**The share of Ga replaced by Al at which Ga8As7P (Cm) reaches a given effective hole mass**

Using PBE in VASP 6.6.1, we look for the share of Ga replaced by Al that gives Ga8As7P (Cm) an effective hole mass of 0.186 mₑ, within 0.009 mₑ. Calculations are available only at the following settings: 0, 25, 62.5, 75 and 100 %.

The search starts at 0 %, where the calculation gives 0.055 mₑ.

Because the opening run used a setting at the end of the range and fell short, every remaining candidate lies on a single side of it. We take 62.5 % next and obtain 0.181 mₑ. The result meets the target of 0.186 mₑ within the tolerance, which ends the search after two runs.